## Tuning the work function of TaSi2 (P6_222) by thickness of a film with (0001) faces

At which thickness of a film with (0001) faces does the work function of TaSi2 (P6_222) reach 4.277 eV, within 0.002 eV? Calculations with PBEsol in VASP answer the question. All structures used here had previously been relaxed with PBE. Calculations are available only at 4.4, 6.6, 8.8 and 11 Å.

The calculation at 8.8 Å, the first in the series, gives 4.282 eV. This is above the target. One run does not show which way to go, so a second run is made at 4.4 Å. It gives 4.429 eV.

Going the other way, the next run is at 11 Å, which gives 4.277 eV. That is within the tolerance: 11 Å gives 4.277 eV. In all, three runs were needed.